At which biaxial strain in the (0001) plane does the in-plane stress of NiPd (R-3m) reach 5.588 GPa, within 0.700 GPa? We answer this with calculations using MEAM in LAMMPS. Settings in between cannot be run. The allowed settings are -2, -1, +1 and +2 %.

We start at -1 %. The result is -3.708 GPa. Our value is too low. It is known that more stretching needs more tensile stress. This points to +1 % as the next setting. With +1 %, the value is 3.091 GPa. Draw a straight line through the last two results. It meets the target near +1.7 %. The closest setting we can use is +2 %, which gives 5.647 GPa. This result matches 5.588 GPa within the tolerance. So the search is complete.